The question is which of 12 crystals of space group P2/m has a Debye temperature of 457.87 K, within 10.00 K. The Debye temperature is calculated for one candidate at a time with PET-MAD-S 1.6 in UPET.

Earlier calculations provide the volume per atom for all candidates. The table gives them.

```
candidate   volume per atom (Å³)
Mg2AlIn                     20.9
ZrHf2N2                     14.1
ScVMo2                      16.2
Zr2TiMoN4                   10.9
Ta2Mo2CN                    12.9
TaW2MoSi8                   13.5
RuOsAs4                     17.1
VW2MoSi8                    13.1
ReW3                        15.6
NaLiSn4As4                  24.7
LuScF6                      12.8
NbW2MoSi8                   13.6
```

For crystals of space group P2/m, the volume per atom and the Debye temperature tend to move in opposite directions. A larger volume per atom usually means a lower Debye temperature. The search uses this pattern. The search starts with TaW2MoSi8. The result is 586.08 K. The target is lower. Hence RuOsAs4 is tried, whose volume per atom is larger at 17.1 Å³. Its value is 452.74 K. With this result the search is complete after two runs. This crystal is the answer.